**Si3SnO8 (C2/m): finding the pressure that gives the wanted band gap**

For Si3SnO8 (C2/m), which pressure gives a band gap of 3.21 eV? A result within 0.03 eV counts. We find out with WC in SIESTA 5.4.2. The calculations can be done at 0, 3, 6 and 9 GPa. No other settings are available.

First run: at 0 GPa, we get 2.89 eV. Since the first setting was at the end of the list and gave a value that is too low, the remaining settings all lie on one side. We take 3 GPa. The result is 3.03 eV. Draw a straight line through the last two results. It hits the target near 6.9 GPa. We run at 6 GPa, the closest setting we have, and get 3.16 eV. The value moved toward the target, but not all the way. The next setting is 9 GPa, further on. There we get 3.29 eV. The target of 3.21 eV is bracketed by 6 GPa and 9 GPa, which are neighbouring settings. Both results still fall outside the tolerance. We report 6 GPa as the closest, with 3.16 eV. If we draw a straight line between the two results, the target sits at about 7.2 GPa.